The biaxial strain in the (001) plane at which SrTiBePb2 (P4/nmm) reaches a given density

To find the biaxial strain in the (001) plane at which SrTiBePb2 (P4/nmm) has a density of 7.39 g/cm³ (within 0.01 g/cm³), calculations were run with PET-OMat-S using UPET. The settings covered by the runs are -1.5, -0.75, 0, +0.75 and +1.5 %. No other settings can be checked with this data.

At 0 %, the first calculation gives 7.46 g/cm³.

Because stretching a crystal usually lowers its density, a value that is too high tells us which side to search next. The next setting is +0.75 %, with a result of 7.39 g/cm³. The result is within the tolerance, so the search stops here.